**Reaching a chosen mean nearest-neighbour distance in Sr2TiPbO6 (I4/m) by adjusting the share of Sr replaced by Ca**

This work finds, by MACE-MPA-0 calculations with MACE, the share of Sr replaced by Ca for which the mean nearest-neighbour distance of Sr2TiPbO6 (I4/m) equals 2.128 Å to within 0.002 Å. Runs are available at 0, 25, 50, 75 and 100 % and at no intermediate values.

A first calculation at 100 % returns 2.090 Å. Here the first setting, taken from one end of the range, gave too low a result. Consequently, the search moves to 75 %, which gives 2.097 Å. Further along, at 50 %, the result is 2.109 Å. The linear estimate from the last two runs is about 10 %. At 0 %, nearest to it, the result is 2.127 Å. Since this matches the target of 2.128 Å within the tolerance, no further runs are needed.